The question considered here is the biaxial strain in the (11-20) plane at which SiSn (R-3m) attains a density of 4.421 g/cm³, with a tolerance of 0.006 g/cm³. Calculations with GFN1-xTB, carried out in tblite 0.8.0, are used to answer it. Calculations are available only at -1, 0, +1 and +2 %.

The first run, at 0 %, gives 4.467 g/cm³. Stretching a crystal usually lowers its density, as is known. As the value so far is too high, the search continues with +2 %, which produces 4.385 g/cm³. The last two results, joined by a straight line, point to about +1.1 %. The nearest available setting is used, at +1 %, and gives 4.425 g/cm³. With this result inside the tolerance, the search is complete after three runs.

For reference, all runs are collected in the table below in chronological order.

| strain (%) | density (g/cm³) |
|---|---|
| 0 | 4.467 |
| 2 | 4.385 |
| 1 | 4.425 |